**Finding the share of Ga replaced by Al that gives Ga3InSb2As2 (Pm) a chosen lattice parameter b**

This section describes a search: at which share of Ga replaced by Al does the lattice parameter b of Ga3InSb2As2 (Pm) come to 4.2556 Å, within 0.0006 Å? The calculations were done with PBEsol, using VASP. Only the settings 0, 33.3, 66.7 and 100 % can be computed, and the search is restricted to these values.

The first run, at 0 %, gives 4.2320 Å. Since the first run, at the very edge of the range, fell short of the target, the search could only move one way. The run at 66.7 % followed and returned 4.2541 Å. We need to go further in the same direction, and 100 % gives 4.2556 Å. This meets the target of 4.2556 Å within the tolerance, so no further runs are needed.